Tuning the minimum direct gap of K2Te (antifluorite) by pressure

At which pressure does the minimum direct gap of K2Te (antifluorite) reach 3.50 eV, within 0.03 eV? We answer this with HSE06@PBE calculations in GPAW. Structure relaxation was done separately, with PBEsol, before these runs. The calculations can be set up for the following settings and no others: 0, 1.5, 3 and 4.5 GPa.

A first run at 0 GPa returns 3.02 eV. The first result, taken at an end of the range, was too low. This leaves only one direction open. Running with 3 GPa gives 3.49 eV. The value is close enough to the target, so the search ends after two runs.